**Search for a target density among crystals of space group P4/mmm**

The search seeks, among 12 crystals of space group P4/mmm, one with a density of 7.85 g/cm³ to within 0.30 g/cm³, calculating each candidate in turn with LDA in the unnamed plane-wave code.

For each candidate the mean atomic mass is known beforehand:

| candidate | mean atomic mass (u) |
|---|---|
| ZnPt | 130 |
| Ga2Cu | 68 |
| ZnNi | 62 |
| CuAu | 130 |
| NbIr | 143 |
| HgPd | 154 |
| WS2 | 83 |
| HgPt | 198 |
| CdPt | 154 |
| NbRh | 98 |
| FeNi | 57 |
| FeSi2 | 37 |

In earlier results for crystals of space group P4/mmm, those with a higher mean atomic mass mostly showed a higher density. Candidates are chosen with this in mind. The first calculation, of HgPt, yields 19.62 g/cm³. The value is too high. Ga2Cu is calculated next, because its mean atomic mass of 68 u is lower. The result is 7.74 g/cm³. This crystal meets the criterion, and the search concludes after two runs.